### The volume per atom of GeSb (rock salt) as a function of biaxial strain in the (001) plane

The goal is a volume per atom of 25.22 Å³ for GeSb (rock salt), within 0.06 Å³. We vary the biaxial strain in the (001) plane and calculate with r2SCAN in VASP 6.6.1. Calculations are available only at 0, +1, +2 and +3 %.

At 0 %, the result is 24.01 Å³. The value so far is too low. Since stretching a crystal usually gives it more volume, the next run uses +1 %. It gives 24.46 Å³. A straight line through the last two points meets the target near +2.7 %. We take +3 %, the nearest setting, which gives 25.24 Å³. The result lies within the tolerance. The search ends after three runs.